## Finding the strain along [010] under uniaxial stress that gives Ge2SnTe2Se (Cm) a wanted transverse strain

We want the transverse strain of Ge2SnTe2Se (Cm) to come to -0.485 %, within 0.060 %, by changing the strain along [010] under uniaxial stress. Calculations with r2SCAN in GPAW 26.7.0 show when it does. The choice is limited to -1.5, -0.75, +0.75 and +1.5 %, the only settings at which runs can be made.

A first run at -1.5 % gives 0.595 %. The value is too high. Since a crystal that is stretched in one direction usually shrinks across it, the next setting to try is -0.75 %, which gives 0.290 %.

A linear estimate from the last two runs points to about +1.16 %, so we run at +1.5 %, the closest setting, and get -0.521 %. This is within the tolerance, so the search stops here.